The question: at which biaxial strain in the (0001) plane does the longitudinal speed of sound of KYS2 (R-3m) reach 5.13 km/s, within 0.01 km/s? Calculations with PBEsol in Quantum ESPRESSO 7.5 answer it. Runs are available only at -1.5, -0.75, 0, +0.75 and +1.5 %.

The first run, at 0 %, gives 5.24 km/s.

We are above the target. To learn the direction, a second run is needed. At +1.5 % it gives 5.13 km/s. That result is close enough to the target of 5.13 km/s. The search stops here.